### Finding the share of Na replaced by Li that gives NaCl (rock salt) a target band gap

We want the share of Na replaced by Li at which NaCl (rock salt) has a band gap of 8.259 eV, to within 0.040 eV. The runs use G0W0@PBE in VASP. Structure relaxation was done separately, with r2SCAN. The available settings are 0, 25, 50 and 100 %. There are no runs at any other setting.

First run, at 25 %: 8.156 eV. Too low, and one run alone gives no direction. At 0 % the result is 8.087 eV. Draw a straight line through the last two points: it hits the target near 62 %. We take 50 %, the closest setting, and get 8.273 eV. That is close enough to 8.259 eV, within the tolerance, so the search ends after three runs.